### Which pressure brings the volume per atom of NaHg (Cmcm) to a set value?

We look for the pressure that brings the volume per atom of NaHg (Cmcm) to 23.4 Å³, with a tolerance of 0.2 Å³. Each run uses PBEsol in Quantum ESPRESSO 7.5. For this task, you pick your runs from 0, 1, 2, 3 and 4 GPa and from nothing else.

A first calculation at 0 GPa gives 24.6 Å³. The current value is too high. From physics we know that pressure lowers the volume per atom, so 1 GPa is the sensible next choice. It yields 23.4 Å³. That meets the target within the tolerance. The search ends here, after two runs.